**Searching films that contain oxygen for a given work function**

The question addressed here is which of 12 films that contain oxygen reaches a work function of 3.925 eV, allowing a deviation of 0.100 eV. Candidates were calculated singly with PBEsol in the unnamed code.

Values of the mean nearest-neighbour distance from earlier calculations are available for all candidates and are shown in the table.

```
candidate        crystal structure                    film  mean nearest-neighbour distance (Å)
TiIrO4(100)                   Cmmm                   9.6 Å                                 1.92
InCuO2(11-20)                 P3m1                   8.6 Å                                 1.97
VO2(100)                         –   9 Å, O at the surface                                 1.83
Mg4NiO5(100)                  C2/m                   8.6 Å                                 1.98
Fe2O3(0001)                   R-3c                   6.6 Å                                 1.83
SrYCoO4(100)                  I4mm                   7.4 Å                                 2.02
Sr2FeCuSO3(100)             P4/nmm                   7.7 Å                                 2.13
V2SeO3(100)                      –  9 Å, Se at the surface                                 1.93
Ce2Eu3O5(110)                    –  9 Å, Ce at the surface                                 2.40
NaMoO2(11-20)                 R-3m                   8.5 Å                                 2.10
NiCuO4(110)                   Imma                   4.0 Å                                 1.80
Ti9S4O14(110)                    –  12 Å, S at the surface                                 1.94
```

Among films that contain oxygen, a larger mean nearest-neighbour distance has in earlier results mostly gone together with a smaller work function, and the search makes use of this.

A first calculation on V2SeO3(100) yields 5.094 eV. To lower the result, a candidate with a larger mean nearest-neighbour distance is needed. NaMoO2(11-20), at 2.10 Å, gives 2.412 eV. The value lies below the target. Ti9S4O14(110), whose mean nearest-neighbour distance is smaller at 1.94 Å, is therefore calculated next and gives 4.991 eV. Linear estimate from the last two points: target at a mean nearest-neighbour distance of about 2.01 Å. Closest remaining candidate: SrYCoO4(100), at 2.02 Å. Result: 3.331 eV. The last two results define a straight line. It reaches the target at a mean nearest-neighbour distance of about 1.99 Å. Among those left, Mg4NiO5(100) is closest, at 1.98 Å, and gives 4.154 eV. With five runs completed, the search is closed without a result. The wanted crystal is expected to have a mean nearest-neighbour distance somewhere between 1.98 Å and 2.02 Å, according to the results and the rule followed throughout, and no untried candidate meets this condition. The closest value was 4.154 eV, found for Mg4NiO5(100).